Task: among 9 crystals of space group Pnnm, find one whose density of states near the Fermi level is 0.29 states/eV per atom, within 0.02 states/eV per atom. The density of states near the Fermi level comes from SCAN calculations in VASP, done one at a time. Before these calculations, the structures had been relaxed with PBEsol.

The known mean atomic masses of the candidates are listed below.

```
candidate  mean atomic mass (u)
RhTe2                     119.4
CrSb2                      98.5
MoSb2                     113.2
IrTe2                     149.1
RhS2                       55.7
NiAs2                      69.5
MnS2                       39.7
CoPdSn2                   100.7
CoSb2                     100.8
```

For crystals of space group Pnnm, earlier results show that the density of states near the Fermi level is mostly higher where the mean atomic mass is higher. This helps in choosing which candidate to try.

For a start, IrTe2 is taken. Its density of states near the Fermi level is 0.76 states/eV per atom. Since the value is too high, CrSb2 is chosen next for its lower mean atomic mass, 98.5 u. It gives 0.30 states/eV per atom. That settles it: this is the crystal that was looked for.